Calculations in GPAW with LDA give the band gap of one candidate at a time. The search covers 13 crystals of three elements. The target is 5.378 eV, within 0.100 eV. Each crystal structure was first relaxed with PBEsol, then used in these calculations.

Known beforehand is the mean atomic mass of each candidate:

| candidate | mean atomic mass (u) |
|---|---|
| CsTiBr3 (P6_3/mmc) | 84.1 |
| SrTiO3 (cubic perovskite) | 36.7 |
| ZnPbSe2 (P3m1) | 107.6 |
| Al2NiRh (P4/mmm) | 53.9 |
| Co2PBr (P-6m2) | 57.2 |
| GaAlN2 (Ima2) | 31.2 |
| AgAuSn8 (C222) | 125.5 |
| ZnHgS2 (R3m) | 82.5 |
| BaCu2S2 (I4/mmm) | 65.7 |
| RbClO4 (P4_2/nmc) | 30.8 |
| ZrWO5 (I4mm) | 50.7 |
| MgZnS2 (P3m1) | 38.5 |
| RbIn3C5 (Amm2) | 54.4 |

The choice is guided by earlier results. In crystals of three elements, a higher mean atomic mass mostly comes with a smaller band gap.

1. We start with ZnHgS2. The result is 0.286 eV.
2. This falls short. A lower mean atomic mass should help, so RbClO4 is tried. Its mean atomic mass is 30.8 u, its result 5.420 eV.

It meets the tolerance. This crystal is the answer, found after two runs.